This search covers 13 crystals that contain indium. The goal is a minimum direct gap of 3.738 eV, within 0.100 eV. Candidates are calculated one at a time with G0W0@r2SCAN in VASP 6.6.1. The structures used here come from an earlier relaxation with r2SCAN.

The following table gives the known mean atomic mass of every candidate.

| candidate | mean atomic mass (u) |
|---|---|
| In6BSb7 (R3) | 111 |
| YSc2In2N5 (R-3m) | 48 |
| HfInAu (half-Heusler) | 163 |
| LiInS2 (I-42d) | 46 |
| GaIn6As7 (R3) | 92 |
| KInP2S7 (C2) | 40 |
| Sc2In2N3F3 (C2) | 42 |
| AlGa4In3N8 (Pm) | 48 |
| In3As2P (I-4m2) | 88 |
| LiInO2 (I4_1/amd) | 38 |
| AlIn2AsP2 (Cm) | 66 |
| GaIn4As2P3 (Imm2) | 77 |
| GaInCdO4 (R3m) | 52 |

Among crystals that contain indium, a higher mean atomic mass mostly goes with a smaller minimum direct gap. This is known from earlier results. It guides the choice of candidates. We start with GaIn4As2P3. The result is 0.971 eV. The result is below the target. The next candidate should have a lower mean atomic mass. We take KInP2S7, whose mean atomic mass is 40 u. It gives 3.740 eV. The value agrees with 3.738 eV within the tolerance. So this crystal is the one we wanted.